Of 10 crystals of space group Cc, which reaches a minimum direct gap of 2.4 eV (tolerance 0.1 eV)? Each candidate is calculated in turn with PBE in VASP. Structures: relaxed with PBEsol before these calculations. Known in advance for all candidates: the mean atomic mass.

| candidate | mean atomic mass (u) |
|---|---|
| ZnSiS3 | 38 |
| SnCO4 | 32 |
| SiGe | 50 |
| LiAgSe3C | 61 |
| Si3Ge3N8 | 30 |
| GaInS3 | 56 |
| Ga2Se3 | 75 |
| Ge2PNO | 41 |
| GaCuSeS | 61 |
| AlInO3 | 38 |

The choice of candidate relies on earlier results for crystals of space group Cc, in which a higher mean atomic mass mostly came with a smaller minimum direct gap.

Run 1: SnCO4. Result 2.6 eV. Since the value is above the target, AlInO3 follows, with its higher mean atomic mass of 38 u. It gives 2.4 eV. That matches the target within tolerance. The search ends with this crystal.